**Screening crystals of space group R32 for a specified maximum zone-centre phonon frequency without LO shift**

The question is which of 12 crystals of space group R32 reaches a maximum zone-centre phonon frequency without LO shift of 703 cm⁻¹ to within 20 cm⁻¹. Candidates are calculated one after another with PET-OMat-S in UPET 0.3.1.

Values of mean nearest-neighbour distance from earlier calculations are given for all candidates in the table below.

| candidate | mean nearest-neighbour distance (Å) |
|---|---|
| W5Mo3 | 2.608 |
| V2Al3As3 | 2.573 |
| V2Ga3As3 | 2.615 |
| V2In3As3 | 2.684 |
| SrHfFe2O6 | 2.028 |
| Zr3Te2S | 2.818 |
| Al5Mo | 2.723 |
| Cr3Mo3Pb2 | 2.606 |
| W3P2C | 2.362 |
| LiFeC2O6 | 1.469 |
| AlAu5 | 2.896 |
| LaAl2BiO6 | 2.026 |

Earlier work on crystals of space group R32 shows that a larger mean nearest-neighbour distance is mostly found together with a lower maximum zone-centre phonon frequency without LO shift, and this is used to direct the search.

1. The search starts with W3P2C, which gives 471 cm⁻¹.
2. The result falls short of the target. The next candidate therefore has a smaller mean nearest-neighbour distance: SrHfFe2O6 (2.028 Å), which gives 700 cm⁻¹.

That identifies the crystal in question, and the search stops here.